Calculations with SevenNet-l3i5 in SevenNet are used to find the pressure for which Cd2SeS (P3m1) attains a lattice parameter a of 4.278 Å, to within 0.003 Å. The settings considered here are restricted to 0, 0.5, 1, 1.5 and 2 GPa.

Starting at 0 GPa, the calculation gives 4.293 Å.

It is known that pressure usually shortens the lattice parameters. With the current value too high, the calculation was therefore repeated at 0.5 GPa, which yielded 4.278 Å.

The result is therefore sufficiently close to the target of 4.278 Å, and no further runs were needed.